The search runs over 16 sheets that contain titanium. The target ionisation energy is 5.659 eV, within 0.050 eV. One candidate at a time gets an r2SCAN+D3(BJ) calculation in VASP. Here is the band gap of each candidate. We know these from earlier calculations.

| candidate | form | band gap (eV) |
|---|---|---|
| TiSn3SeS7 | single layer | 0.83 |
| ZrHf2TiSe8 | 2 layers | 0.47 |
| TiCl3 | single layer | 0.62 |
| Hf4TiSe10 | 2 layers | 0.39 |
| TiSn2S6 | 2 layers | 0.85 |
| Hf2TiS6 | 2 layers | 0.86 |
| TiGeTe6 | 2 layers | 0.51 |
| TiZnAs2S8 | single layer | 0.70 |
| Hf2TiSe6 | 2 layers | 0.31 |
| ZrHfTiS6 | single layer | 1.07 |
| HfTiSe4 | single layer | 0.21 |
| HfTiSe2S2 | 3 layers | 0.33 |
| Hf2TiSe3S3 | 2 layers | 0.49 |
| Zr2TiSe6 | 2 layers | 0.33 |
| ZrTi2Sn2Se10 | 2 layers | 0.41 |
| ZrHf2TiS8 | single layer | 0.99 |

Here is a rule of thumb for sheets that contain titanium. When the band gap is larger, the ionisation energy is mostly higher, too. Earlier results support this, and we use it to choose.

First up is Hf2TiSe3S3, which gives 5.954 eV.

That is too high. So we want a crystal whose band gap is smaller. We take HfTiSe2S2, with a band gap of 0.33 eV. It gives 5.873 eV.

The result is too high, so the next band gap should be smaller. HfTiSe4 has 0.21 eV. It gives 5.586 eV.

A linear estimate from the last two points says the band gap should be about 0.24 eV. The closest remaining candidate is Hf2TiSe6, with 0.31 eV. Its result is 5.677 eV.

That result falls inside the tolerance. The search ends here with this crystal, after four runs.